The goal is the biaxial strain in the (001) plane at which TaVH (Cm) has a mean nearest-neighbour distance of 1.806 Å, to within 0.001 Å. Each run uses PBEsol in CP2K 2026.2. The available settings are -3, -2, -1 and 0 %. No others can be computed.

The first run, at 0 %, gives 1.825 Å. The result is too high, and stretching a crystal usually moves its atoms apart. So −2 % is the next setting. It yields 1.813 Å. A straight line through the last two runs reaches the target near −3.2 %. The nearest available setting is −3 %, which gives 1.807 Å. Close enough to the target of 1.806 Å. The search ends after three runs.

Here are all the runs, in the order they were done.

| strain (%) | mean nearest-neighbour distance (Å) |
|---|---|
| 0 | 1.825 |
| −2 | 1.813 |
| −3 | 1.807 |